Selecting crystals that contain zinc by their band gap

We looked for a band gap of 0.990 eV, within 0.050 eV, among 13 crystals that contain zinc. One candidate at a time was calculated with PW91 in GPAW 26.7.0. Structural relaxation was carried out earlier with a separate method, PBE.

The table below gives the known mean atomic mass for each candidate.

| candidate | structure | mean atomic mass (u) |
|---|---|---|
| Mg2Zn2SeS3 | Amm2 | 44 |
| MgZn5TeS5 | P3m1 | 53 |
| Zn3SO2 | Cmc2_1 | 43 |
| ZnSnO3 | R3c | 46 |
| Ca2ZnCdSe4 | P4/mmm | 72 |
| MgZnTe2 | P3m1 | 86 |
| Zn2GeSnN4 | Pc | 47 |
| Zn2CdSnO4 | Pm | 53 |
| MgZn3O4 | Cc | 36 |
| ZnCd5Se5S | Pm | 88 |
| Zn2Hg2Te3Se | Pmm2 | 124 |
| Zn3Cd2Hg3S8 | P3m1 | 80 |
| ZnIr3N | Pm-3m | 131 |

For crystals that contain zinc, earlier results indicate that the band gap is mostly smaller where the mean atomic mass is higher. The choice of candidates follows this trend.

1. For the first candidate, ZnIr3N, the band gap came out as 0.000 eV.
2. To raise the result, the next candidate needed a lower mean atomic mass. MgZnTe2, with 86 u, gave 1.217 eV.
3. The last two results define a straight line that reaches the target at a mean atomic mass of about 94 u. The nearest remaining candidate, ZnCd5Se5S with 88 u, gave 0.473 eV.

The search ended without a match. Given the results so far and the rule that guided the search, the wanted crystal should have a mean atomic mass between 86 u and 88 u. None of the untried candidates falls within this interval. The closest result was that of MgZnTe2, at 1.217 eV.